At which biaxial strain in the (0001) plane does the Young's modulus of AlGa2N3 (P3m1) come to 276.0 GPa, within a tolerance of 0.8 GPa? Calculations with PBEsol, carried out in Quantum ESPRESSO 7.5, are used to answer this. Runs were possible at 0, +1, +2 and +3 % only, and the discussion below is confined to these settings.

As a starting point, the calculation at +3 % gives 259.4 GPa.

With the initial run placed at the end of the range and its result lying below the target, every remaining candidate setting lies on a single side. Of these, +1 % is taken next, and it gives 271.2 GPa.

A straight line through the last two results reaches the target at about +0.2 %. The nearest available setting is 0 %, which gives 275.7 GPa.

As this value is within the tolerance of the target, the search is concluded, having required three runs in total.

The entries below correspond to the runs just described and are given in the order of execution.

| strain (%) | Young's modulus (GPa) |
|---|---|
| 3 | 259.4 |
| 1 | 271.2 |
| 0 | 275.7 |